Which of 10 crystals of space group C2/m has a mean nearest-neighbour distance of 1.937 Å, within 0.030 Å? We calculate the mean nearest-neighbour distance of one candidate at a time with PBE in VASP.

The mean atomic mass of every candidate is already known, as the table below lists.

```
candidate	mean atomic mass (u)
Li2AgBr3	60
YSc2In2N5	48
TaMoAs3	100
Sr2SiN2Cl2	43
TaPb2SbS6	91
FeCo2Se4	70
MnSnSb2O8	45
SiGe4SnN8	39
WMoSi4	65
Hf3Ti2N5	70
```

For crystals of space group C2/m, earlier results link the two properties: where the mean atomic mass is higher, the mean nearest-neighbour distance is mostly larger too. That pattern steers the search. The search starts with Sr2SiN2Cl2. Its mean nearest-neighbour distance is 2.280 Å. Since the value lies above the target, we choose SiGe4SnN8 for its lower mean atomic mass, 39 u. Its result is 1.945 Å. With that, the search finds its crystal and ends.